Matching a target Debye temperature within a set of crystals that contain antimony

Sought: which of 9 crystals that contain antimony has a Debye temperature of 395.79 K, within 6.00 K. The Debye temperature is calculated with r2SCAN in VASP, one candidate at a time. The mean atomic mass of each candidate is already known and is listed below.

```
candidate      structure  mean atomic mass (u)
InSbTe2             R-3m                122.94
Ga4SbN3           P6_3mc                 55.33
GaInSb2             P3m1                107.02
GaIn3Sb4            Amm2                112.65
AlGa2Sb3          C222_1                 88.62
CsHgSb          P6_3/mmc                151.75
AlSb         zinc blende                 74.37
ScSb           rock salt                 83.36
Al2Ga2SbAs3         Cmm2                 67.49
```

Previous results for crystals that contain antimony indicate that a higher mean atomic mass mostly comes with a lower Debye temperature. Candidates were chosen with this in mind.

The search starts with ScSb, for which a Debye temperature of 311.00 K is obtained.

The result is too low, so a crystal with a lower mean atomic mass is taken next: Al2Ga2SbAs3, with 67.49 u. It gives 344.04 K.

Below target, so the next candidate has a lower mean atomic mass: Ga4SbN3 at 55.33 u, giving 394.42 K.

This crystal meets the target. The search was completed in three runs.